Exercise: at which share of Si replaced by Ge does the density of SiO2 (P4_12_12) reach 3.309 g/cm³, within 0.080 g/cm³? Calculations with PET-OMat-S in UPET answer this. The search is restricted to 0, 25, 50, 75 and 100 %, since no other settings can be run.

We begin at 100 % and obtain 3.679 g/cm³. Too high already at the end setting: this leaves only the settings on one side. Trying 50 % next gives 2.977 g/cm³.

Drawing a straight line through the last two points puts the target near 74 %. We run the nearest setting, 75 %, and get 3.333 g/cm³. Close enough to 3.309 g/cm³, within the tolerance. Done.

The table below collects each run in turn, from first to last.

| share replaced (%) | density (g/cm³) |
|---|---|
| 100 | 3.679 |
| 50 | 2.977 |
| 75 | 3.333 |